The volume per atom of Si (diamond) should come to 20.37 Å³, within 0.06 Å³. I searched for the biaxial strain in the (111) plane that does this, using LDA in GPAW 26.7.0. We can only run it at -2, -1, 0, +1 and +2 %.

I began with a run at −2 %. It came out at 19.16 Å³. So far the value is too low. Since stretching a crystal usually gives it more volume, the next setting should be −1 %. It gives 19.45 Å³.

A straight line through the last two runs reaches the target at about +2.2 %. The nearest available setting is +2 %. It gave 20.37 Å³. This lies within the tolerance of the target. The search took three runs.

For reference, this is the full list of runs in the order they were done.

| strain (%) | volume per atom (Å³) |
|---|---|
| −2 | 19.16 |
| −1 | 19.45 |
| 2 | 20.37 |